Screening crystals of the NiAs type for a given lattice parameter a

Among 9 crystals of the NiAs type, which one comes to a lattice parameter a of 4.152 Å, within 0.060 Å? To find out, PBEsol calculations are run in VASP, one crystal at a time. Below, the candidates are listed with their known mean atomic masses.

```
candidate  mean atomic mass (u)
InGe                       93.7
NbN                        53.5
LaTe                      133.3
NiAs                       66.8
AlRh                       64.9
MgPb                      115.8
CrSb                       86.9
SnSe                       98.8
CdRh                      107.7
```

To choose among the candidates, we use what earlier results show for crystals of the NiAs type: a higher mean atomic mass mostly comes with a larger lattice parameter a. For NiAs, the first candidate, the result is 3.601 Å. The result is too low. We move to a crystal with a higher mean atomic mass, InGe (93.7 u), which gives 4.214 Å. From the last two results, a straight line meets the target at a mean atomic mass of roughly 91.0 u. Among those left, CrSb is nearest with 86.9 u, and its result is 3.947 Å. The runs are finished, with no crystal reaching the target. The search rule and the results collected so far suggest a mean atomic mass between 86.9 u and 93.7 u. Among the candidates not yet tried, none falls between these two values. The best result came from InGe, at 4.214 Å.